This memo sets out a search among 10 crystals of space group P4/mmm for a density of 12.82 g/cm³ within 0.30 g/cm³, calculating one candidate at a time with MACE-MPA-0 in MACE 0.3.16. The following table gives the known mean atomic mass for every candidate.

| candidate | mean atomic mass (u) |
|---|---|
| PrTiSO2 | 50.6 |
| CdCuO2 | 52.0 |
| V2MnFe | 53.2 |
| V3Zn8Pd | 65.2 |
| ZrZnSeO2 | 53.5 |
| Ta2NbRu3 | 126.3 |
| Fe2Si5 | 36.0 |
| MnAlCo2 | 49.9 |
| TiPt | 121.5 |
| BaSr2Sn4PbO12 | 59.3 |

The selection draws on earlier results for crystals of space group P4/mmm, in which a higher mean atomic mass has mostly been accompanied by a higher density. We began with V3Zn8Pd, which gives 7.57 g/cm³. This is below the target, so a crystal with a higher mean atomic mass was chosen next: TiPt, whose mean atomic mass is 121.5 u. It gives 12.72 g/cm³. That matches the target of 12.82 g/cm³, so this is the crystal being looked for.